Using PET-MAD-S 1.6 in UPET, we calculate the Young's modulus of 11 crystals of space group Pm in sequence until one reaches 130.82 GPa within 7.00 GPa. The candidates and their volume per atom, as obtained in earlier calculations, are:

| candidate | volume per atom (Å³) |
|---|---|
| Cu2Ag3AuSn2 | 17.45 |
| Zn4TeSeS2 | 22.49 |
| Hf2V2Si3Ge | 15.31 |
| Ti3MoSi4 | 14.46 |
| In3Tl5C6 | 18.49 |
| AlIn2As2P | 25.61 |
| W2Mo2Si5Ge3 | 13.94 |
| Al2In2As3P | 24.80 |
| Ga6Sb3As2P | 25.29 |
| Si8Ge7C | 19.92 |
| Ta2WMoCN | 12.91 |

Among crystals of space group Pm, previous calculations indicate that those with a larger volume per atom tend to have a lower Young's modulus. The search uses this trend. The first candidate is Zn4TeSeS2, with a Young's modulus of 75.67 GPa. This is too low, so a crystal with a smaller volume per atom follows: Si8Ge7C, with 19.92 Å³. It gives 132.05 GPa. This is the crystal sought, and the search ends after two runs.